Here I looked for the pressure that gives Al2O3 (R-3c) a lattice parameter c of 12.719 Å, allowing a deviation of 0.010 Å. All runs used rigid-ion Morse in LAMMPS 22 Jul 2025. Keep in mind that we can only run the calculations at 0, 5, 10, 15 and 20 GPa, so the answer has to be one of those settings.

The first run, at 0 GPa, gives 13.012 Å. The current result is too high, and pressure usually shortens the lattice parameters. Putting those two together, the next setting to try was 10 GPa. It gave 12.857 Å. From the last two runs, a linear estimate gives about 18.9 GPa. Taking the nearest available setting, 20 GPa, the result is 12.724 Å. Since this is within the tolerance, the search is finished, with three runs in total.

For reference, here is every run in the order it was done.

| pressure (GPa) | c (Å) |
|---|---|
| 0 | 13.012 |
| 10 | 12.857 |
| 20 | 12.724 |